### Which of the crystals of space group P6_3/mmc that contain sulfur meets a set density

The goal is a density of 7.14 g/cm³, within 0.10 g/cm³, among 14 crystals of space group P6_3/mmc that contain sulfur. Each candidate is calculated in turn, using PBE in GPAW 26.7.0.

The candidates and their known mean atomic masses are as follows.

```
candidate  mean atomic mass (u)
AlCuS2                    38.66
TaInS2                    89.97
ScInS3                    51.19
BaTaS3                    82.89
TaSnS2                    90.94
Zr2SN2                    48.50
BaSnS3                    70.44
BaTiS3                    56.28
AlInS3                    47.60
GaInS3                    56.14
Sn2SN2                    59.50
Hf2S                     129.68
BaS                       84.70
CuS                       47.80
```

Earlier results for crystals of space group P6_3/mmc that contain sulfur show that those with a higher mean atomic mass mostly have a higher density. This guides the choice of candidates.

For TaInS2, the first candidate, the result is 6.96 g/cm³.

The value lies below the target. Next is TaSnS2, whose mean atomic mass of 90.94 u is higher, and it gives 7.08 g/cm³.

This crystal is the one sought, so the search ends after two runs.